The task is to find, among 13 crystals that contain tungsten, a crystal with a formation energy of 0.15 eV/atom within 0.03 eV/atom. We calculate one candidate after another with MACE-MPA-0, using MACE 0.3.16.

The table below lists the volume per atom for each candidate, taken from earlier calculations.

| candidate | structure | volume per atom (Å³) |
|---|---|---|
| TaW2 | I4/mmm | 16.70 |
| Cr2WMoN4 | P3m1 | 9.29 |
| Hf3W2MoC3N3 | P31m | 11.26 |
| HfCoW | Fmmm | 15.74 |
| TcW3 | Pm-3n | 15.40 |
| Hf2Ta3WC6 | Cm | 11.44 |
| TaNbW2 | P2/m | 17.00 |
| TiW2 | CdI2 type | 16.09 |
| HfW | Cmmm | 18.46 |
| Hf2TiWC4 | C2/m | 11.29 |
| VWC2 | R3m | 11.76 |
| WSi2 | P6/mmm | 13.77 |
| W2MoSi6 | C2/m | 13.53 |

To choose the next candidate, I rely on earlier results for crystals that contain tungsten: those with a larger volume per atom mostly have a higher formation energy.

Our first calculation treats TcW3 and gives a formation energy of 0.07 eV/atom.

To raise the result, we look for a crystal with a larger volume per atom. TiW2, at 16.09 Å³, gives -0.08 eV/atom.

For TiW2, the result departs from the target, which the rule of thumb does not predict. Other factors besides the volume per atom play a role, so we continue. Since the last value is too low, the next candidate is HfW, with a larger volume per atom of 18.46 Å³. We obtain 0.15 eV/atom.

This matches 0.15 eV/atom within the tolerance, so the search ends here after three runs.